We look for a crystal with a shear modulus of 29.7 GPa, allowing 5.0 GPa, among 12 crystals of space group Imm2. One candidate at a time is calculated with PET-OMAD-S in UPET. The following table collects the volume per atom of the candidates from earlier calculations.

```
candidate     volume per atom (Å³)
HfTa2Nb2C5                  11.197
ZnCdHgSe3                   26.290
ZnCdHgS3                    22.923
Al4GaIn2N7                  11.904
ZnCdHgTe3                   32.188
ZrHfNbN3                    11.229
Cu4Au3                      13.864
Sn2Pb6Se7S                  27.667
In3BiTe4Se2                 28.368
In7Sb3As3P                  30.414
AlInBSb3                    26.573
Ga2In3Sb3As2                29.573
```

To choose among the candidates, we use what earlier results for crystals of space group Imm2 show: a larger volume per atom mostly comes with a lower shear modulus.

For In3BiTe4Se2, the first candidate, the calculated shear modulus is 13.3 GPa.

Since the result lies below the target, we turn to a crystal with a smaller volume per atom. This is ZnCdHgSe3, at 26.290 Å³, and it gives 18.2 GPa.

A linear estimate from the last two results places the target near a volume per atom of 21.413 Å³. The closest remaining candidate is ZnCdHgS3, at 22.923 Å³. It gives 20.5 GPa.

The value is too low. A smaller volume per atom should help, so Cu4Au3 (13.864 Å³) is next. Its result is 36.0 GPa.

After four runs, the search ends without a match. The results so far and the rule that guided the search place the wanted crystal at a volume per atom between 13.864 Å³ and 22.923 Å³, yet none of the untried candidates falls in that range. The closest result was that of Cu4Au3, at 36.0 GPa.